Among 13 crystals of space group C2/m, a crystal is sought whose formation energy is -0.375 eV/atom, within 0.040 eV/atom. Each candidate is calculated in turn with PBE, using VASP.

For all candidates the mean atomic mass is known in advance, as listed here.

```
candidate    mean atomic mass (u)
CsYCd8                        112
ZrHf3N4                        85
Al3InN4                        31
Al6CuRu2                       48
PrCr4Fe6Si2                    57
CdCu2SnO4                      53
FePt3                         160
Sc2VSi2                        39
In2Au3Sn                      157
Tm3NiSi3                       93
MgAu2SnSe4                    107
AuPd2Pt12                     183
Co2Ir                         103
```

Among crystals of space group C2/m, a higher mean atomic mass has in earlier results mostly gone with a higher formation energy. The search makes use of this.

Starting with CdCu2SnO4, the result is -1.031 eV/atom.

The value lies below the target. The next candidate has a higher mean atomic mass: MgAu2SnSe4, at 107 u, which gives -0.349 eV/atom.

This crystal fulfils the requirement. No further candidates are examined.